# Band gap across crystals that contain arsenic: locating a wanted value

We look for a crystal among 14 crystals that contain arsenic with a band gap of 4.2 eV, to within 0.1 eV. Each candidate is calculated separately, using HSE06@PBE in GPAW 26.7.0. The crystal structures were relaxed beforehand with r2SCAN, a different method from the one used for these values. The table below lists the mean atomic mass of each candidate, which is already known.

```
candidate	structure	mean atomic mass (u)
Al3Sb2As	Imm2	66.56
Al2Ga4As3P3	P1	54.21
GaAlAs2	P-4m2	61.64
CaCd2As2	P-3m1	82.95
GaIn3As2P2	Cm	78.25
SiGeAs2O	P2_1	53.31
Al5GaAs6	Cm	54.51
Ga2InAs3	Cmc2_1	79.84
Ga3AlAs4	Cm	66.98
Al6AsP5	Cm	32.64
Al8In2SbAs4P5	Cm	51.09
Zn2As2O7	C2/m	35.69
Al8Sb3As3P2	P3m1	54.24
Al2InSbAs2	Imm2	73.40
```

For crystals that contain arsenic, earlier results suggest that the band gap is mostly smaller when the mean atomic mass is higher. The choice of candidates follows this trend.

First up is Al3Sb2As, with a result of 1.6 eV.

Too low, so we choose a lower mean atomic mass. The next candidate is Zn2As2O7 (35.69 u), which gives 4.1 eV.

This crystal therefore meets the target of 4.2 eV, and the search is complete after two runs.